At which biaxial strain in the (10-10) plane does the density of Ga3InSe2S2 (P3m1) come to 4.43 g/cm³, within 0.01 g/cm³? We answer this with calculations using PBE+D3(BJ) in VASP. We restrict the calculations to the settings 0, +1.2, +2.4 and +3.6 %, since the setup admits no others.

We begin with a run at 0 %. It gives 4.69 g/cm³. So far the value is too high. We know that stretching a crystal usually lowers its density. The next run therefore uses +1.2 % and returns 4.60 g/cm³. From a linear estimate through the last two points, the target lies at about +3.5 %. At the nearest setting, +3.6 %, we find 4.43 g/cm³. With this result inside the tolerance around the target of 4.43 g/cm³, the search concludes after three runs.